Selecting crystals that contain aluminium by their refractive index at 193 nm

The aim was to find which of 15 crystals that contain aluminium has a refractive index at 193 nm of 2.31, within 0.06. Candidates were calculated one after another using r2SCAN in VASP 6.6.1. For each candidate, the band gap has been calculated previously. The values are collected below.

```
candidate           structure  band gap (eV)
Al4C3                    R-3m          1.689
La2ScAlO6                 R-3          4.919
Al7InP8                 P-3m1          0.000
TaNbAl2O8                  P2          3.773
AlCuS2                     P1          1.262
Lu5YAl2N2              I4/mmm          0.000
LaAlO3                   R-3c          4.397
Li2AlGaSe4                I-4          3.155
AlRu                CsCl type          0.000
La2AlGaO6                 R-3          4.769
Al2Mo3                 P4/mbm          0.000
Al3Ga5C6                   Pm          0.924
LaAlO3       cubic perovskite          4.018
AlGa4In3Sb8                Pm          0.000
ScAl2Ag3O6               C2/m          1.984
```

Among crystals that contain aluminium, a larger band gap mostly goes with a higher refractive index at 193 nm, according to earlier results. We use this to guide the search. We started with AlGa4In3Sb8, which gave 0.86. To raise the result, the next candidate needed a larger band gap. LaAlO3 (R-3c), with 4.397 eV, gave 2.36. It is therefore the crystal that was looked for. The search required two runs.